Target: an ionisation energy of 6.6 eV, within 0.1 eV. The candidates are 10 sheets that contain oxygen. We run PBE calculations in VASP 6.6.1, one crystal after another. Earlier calculations give the mean nearest-neighbour distance of each candidate. The table below lists them.

```
candidate  mean nearest-neighbour distance (Å)
GeO2                                      1.79
CaSnO2                                    2.17
SnO2                                      2.12
IO3                                       1.87
PbO2                                      2.24
LaBiSe2O                                  2.62
Be2SnSe6O                                 2.23
TiO2                                      1.98
LaBiSeSO                                  2.56
Sc4Se3O3                                  2.25
```

Among sheets that contain oxygen, a larger mean nearest-neighbour distance mostly goes with a lower ionisation energy. This comes from earlier results. It helps us pick the next candidate.

1. Candidate 1 is LaBiSeSO. It gives 5.2 eV.
2. This is too low. So we pick a crystal with a smaller mean nearest-neighbour distance: PbO2, at 2.24 Å. It gives 8.1 eV.
3. Too high. We move to a larger mean nearest-neighbour distance and try Sc4Se3O3 (2.25 Å). The result is 5.5 eV.

After three runs, the search ends without a match. The results point to a mean nearest-neighbour distance between 2.24 Å and 2.25 Å for the wanted crystal. No candidate left to try has a mean nearest-neighbour distance in that window. The nearest value came from Sc4Se3O3, with 5.5 eV.